Finding the pressure that gives AlB3N4 (Imm2) a target density

For AlB3N4 (Imm2), I searched for the pressure that brings the density to 2.52 g/cm³ ± 0.01 g/cm³. All runs used r2SCAN+D4 in the unnamed plane-wave code. Calculations can be carried out at 0, 1.5, 3 and 4.5 GPa and at no other setting.

I started at 0 GPa and obtained 2.41 g/cm³. So far the result is too low. It is known that pressure raises the density. On that basis I continued with 1.5 GPa, which gave 2.51 g/cm³. The result lies within the tolerance of the target, so no further runs are needed.